For AlInSbP (R3m), we search for the thickness of a film with (11-20) faces that brings the ionisation energy to 5.12 eV, within 0.03 eV. Each run uses RPBE in SIESTA. The crystal structures come from an earlier relaxation with PBEsol. The available runs use 4.2, 6.3, 8.4 and 10.5 Å, and nothing lies in between.

A first run at 6.3 Å returns 4.72 eV. The result lies below the target, and one run leaves the direction open. We therefore calculate at 4.2 Å and find 5.12 eV. The search ends here, since the result matches 5.12 eV within the tolerance.